For RbBr (rock salt), the pressure is sought at which the minimum direct gap comes to 6.97 eV within 0.02 eV. The runs use G0W0@PBE in ABINIT. The crystal structures were relaxed with PBEsol beforehand. Calculations are available only at the following settings: 0, 1.5, 3 and 4.5 GPa.

The run at 0 GPa comes first and gives 6.78 eV. Because the first setting lay at the limit of the range and the value came out too low, only one side is left to search. The run at 3 GPa gives 7.10 eV. By a linear estimate, the target lies at about 1.8 GPa. The next run uses the nearest available setting, 1.5 GPa, and gives 6.96 eV. The value falls inside the tolerance around the target, 6.97 eV, and the search ends.